Matching a desired Young's modulus across crystals of space group Pmmm that contain oxygen

We sought which of 13 crystals of space group Pmmm that contain oxygen has a Young's modulus of 239 GPa, within 5 GPa, calculating the Young's modulus one candidate at a time with rigid-ion Morse in LAMMPS 22 Jul 2025. For each candidate, the table below gives the volume per atom obtained in earlier calculations.

```
candidate   volume per atom (Å³)
BaSrZrTiO6                  13.5
SiGeO4                       8.9
TiGeO4                       9.9
TiSnO4                      11.2
ZrSiGeSnO8                  10.7
ZrSiGe2O8                   10.1
Ti2SiSnO8                   10.3
Si3SnO8                      9.2
Zr3GeO8                     12.0
TiSiO4                       9.4
Ti2GeSnO8                   10.6
BaSrZrSnO6                  14.2
ZrGeO4                      11.2
```

In earlier results for crystals of space group Pmmm that contain oxygen, crystals with a larger volume per atom mostly had a lower Young's modulus, which guides the selection here.

A first calculation for Zr3GeO8 gives 292 GPa.

Being too high, this led us to a candidate with a larger volume per atom, namely BaSrZrSnO6 (14.2 Å³), for which the calculation gives 240 GPa.

The search therefore ends with this crystal, which is the one that was sought.